**Search over strain along [100] under uniaxial stress for a target mean nearest-neighbour distance in CaTi2PbO6 (P4mm)**

This report covers a search for the strain along [100] under uniaxial stress that gives CaTi2PbO6 (P4mm) a mean nearest-neighbour distance of 1.975 Å within 0.001 Å, based on r2SCAN+SOC calculations in the unnamed plane-wave code. Calculations are restricted to the settings -1.5, -1, -0.5 and 0 %.

The initial calculation is made at 0 % and returns 1.982 Å. The result so far is too high, and stretching a crystal usually moves its atoms apart. On that basis the search continues with -1 %, which returns 1.975 Å. This agrees with the target within tolerance, which ends the search.